We seek the thickness of a film with (0001) faces at which Li3Bi (P6_3/mmc) attains a mean nearest-neighbour distance of 2.7151 Å, within 0.0020 Å, using PBEsol calculations in VASP. Calculations are, however, available only at 4.2, 8.5, 12.7 and 16.9 Å, so the answer must be drawn from these settings alone.

The first run, at 8.5 Å, gives 2.7056 Å. As the value is below the target and the direction is not yet known, a second point is taken at 16.9 Å, giving 2.7223 Å. Between 8.5 Å and 16.9 Å the target must be crossed, and so 12.7 Å is chosen next. The result is 2.7164 Å. The target of 2.7151 Å is thereby met to within the tolerance, and the search stops here.